# Which of the crystals of space group Cm comes closest to the wanted effective hole mass

The search concerns 10 crystals of space group Cm. The aim is to find one with an effective hole mass of 0.4 mₑ ± 0.1 mₑ, calculating the candidates one at a time with r2SCAN in VASP. Relaxation of the structures was done separately, with PBEsol, before the present calculations. The band gap of each candidate is known from earlier calculations and is listed below.

| candidate | band gap (eV) |
|---|---|
| AlGa2In2As3P2 | 1.1 |
| Ge3PbS4 | 0.7 |
| InSbTe2Se | 0.3 |
| ScAl2InN4 | 2.6 |
| LaScTaNbO8 | 3.6 |
| YAl2InN4 | 1.9 |
| Mg3CdO4 | 1.9 |
| CsKSe3 | 0.9 |
| ZrSnPb2O6 | 3.0 |
| Ba3SrMg2P3Cl3 | 0.4 |

In earlier results for crystals of space group Cm, the band gap and the effective hole mass mostly rise together: a larger band gap comes with a larger effective hole mass. The search uses this. For the first candidate, ZrSnPb2O6, the calculated effective hole mass is 0.7 mₑ. Since the value is too high, the search moves to a smaller band gap. ScAl2InN4, with 2.6 eV, gives 1.3 mₑ. The rule of thumb fails for ScAl2InN4, whose result moved away from the target. The band gap is therefore only a partial guide, and the search continues. A value above the target calls for a smaller band gap. The choice is YAl2InN4, whose band gap is 1.9 eV, and its result is 1.5 mₑ. The value for YAl2InN4 went against the rule of thumb, away from the target. This shows that the band gap does not account for everything. The search carries on. A value above the target calls for a smaller band gap. The choice is Ge3PbS4, whose band gap is 0.7 eV, and its result is 0.3 mₑ. This crystal fulfils the condition. The search ends after four runs.